We want to know at which biaxial strain in the (0001) plane the in-plane stress of Si5Ge9 (R3m) comes to -3.46 GPa, give or take 0.30 GPa. The calculations were done with Tersoff in LAMMPS. I should say that runs are possible at -1.6, -0.8, +0.8 and +1.6 % and at nothing in between.

The first setting tried was +1.6 %, and it gave 2.97 GPa. Up to now the value is too high. It is known that more stretching needs more tensile stress. Following that, the search moves on to -0.8 %, where the result is -1.61 GPa. Going by a straight line through the last two points, the target should be reached near -1.77 %. The nearest available setting, -1.6 %, gave -3.30 GPa. This result is close enough to -3.46 GPa, so no further runs are needed. The search took three runs in total.